The target is a band gap of 4.69 eV for Si2GeO6 (C2), within 0.01 eV. The setting to vary is the biaxial strain in the (001) plane. Each run uses vdW-DF2 in SIESTA 5.4.2. The structures come from an earlier relaxation with PBEsol. Runs are possible only at -4.5, -3, -1.5 and 0 %.

First run: 0 %. Result: 4.63 eV.

The first run sat at an end of the range. Its value was too low. So only the settings on one side are left. We try -3 % next and get 4.74 eV.

The last two runs give a straight line. It reaches the target at about -1.6 %. We run at -1.5 %, the nearest setting, and get 4.69 eV.

This is within the tolerance of the target value. We stop here after three runs.